Screening crystals of space group R3 by volume per atom

Which of 12 crystals of space group R3 has a volume per atom of 18.096 Å³, within 0.400 Å³? Candidates are calculated one at a time with PBEsol using VASP.

The mean atomic mass is already known for each candidate. It is listed below.

```
candidate,mean atomic mass (u)
WSi3Pb3O12,57
Cu2SiPbO6,46
Li2TaNbSe6,76
Ga3SbO6,43
La2ScAlO6,45
LaFeRu2O6,49
VCo3Si4,43
PtBiSb,175
Ca3Ga3Ge2SnH3,50
AlGa5As4P2,61
NiRu3Si4,59
InAu4Sb,171
```

The choice of candidate relies on earlier results for crystals of space group R3. In those results, the volume per atom is mostly larger where the mean atomic mass is higher. The first crystal tried is LaFeRu2O6, with a volume per atom of 11.297 Å³. The last result is too low. A higher mean atomic mass should help, so Li2TaNbSe6 (76 u) is calculated. It gives 21.484 Å³. By a straight line through the last two results, the target lies near a mean atomic mass of 67 u. The next candidate is AlGa5As4P2, with 61 u. It gives 21.812 Å³. The result for AlGa5As4P2 moved away from the target, against the rule of thumb. So the mean atomic mass is not all that counts. The search goes on. With the result above the target, the next choice is Ca3Ga3Ge2SnH3, which has a lower mean atomic mass of 50 u. Its result is 17.855 Å³. This crystal is the one that was searched for.